Among 16 sulfur vacancies, I searched for one whose defect formation energy equals 1.7 eV to within 0.1 eV, using PBE+D3(BJ) calculations in VASP 6.6.1, one candidate at a time.

Each candidate's outward shift of the neighbours was already available from earlier calculations. I list them here.

```
candidate,crystal structure,defect,mean outward shift of neighbours (Å)
ZrHfSeS3,P3m1,"S vacancy (site 2 of 3), cell of 23 atoms",0.068
TiPtMo2S8,P3m1,"S vacancy (site 6 of 8), cell of 35 atoms",0.021
Nb2SeS3,P3m1,"S vacancy (site 3 of 3), cell of 23 atoms",0.171
Nb2W2SeS7,P3m1,"S vacancy (site 4 of 7), cell of 35 atoms",-0.008
W2TeS3,P3m1,"S vacancy (site 2 of 3), cell of 23 atoms",-0.072
WMo2S6,Cm,"S vacancy (site 4 of 6), cell of 26 atoms",-0.018
ZrSnS4,P2/m,"S vacancy (next to 1 Sn and 2 Zr), cell of 23 atoms",0.365
Pt2Se3S,Pm,"S vacancy, cell of 23 atoms",0.006
TaMoSe2S2,P3m1,"S vacancy (next to 3 Mo), cell of 23 atoms",-0.018
NbWMo2S8,P3m1,"S vacancy (site 5 of 8), cell of 35 atoms",0.006
W3MoSe5S3,P3m1,"S vacancy (site 2 of 3), cell of 35 atoms",-0.040
NbMoSe2S2,P-6m2,"S vacancy, cell of 23 atoms",0.142
WMo3Se4S4,P3m1,"S vacancy (site 1 of 4), cell of 35 atoms",-0.042
HfSn3SeS7,P3m1,"S vacancy (site 3 of 7), cell of 35 atoms",0.050
W5Se4S6,Cm,"S vacancy (site 5 of 6), cell of 29 atoms",-0.036
Ta2Se3S,P3m1,"S vacancy, cell of 23 atoms",-0.070
```

To choose among the candidates, I relied on earlier results for sulfur vacancies: in these, the defect formation energy is mostly lower where the outward shift of the neighbours is larger. The defect formation energy of the S vacancy in NbWMo2S8, the first candidate, is 3.4 eV. To bring the result down, I turned to the S vacancy in Nb2SeS3, which has a larger outward shift of the neighbours of 0.171 Å. Its result is 2.8 eV. Since the result exceeds the target, the next candidate has a larger outward shift of the neighbours. I took the S vacancy in ZrSnS4 (0.365 Å) and obtained 1.7 eV. That is within the tolerance of the target, and I stopped the search at this crystal.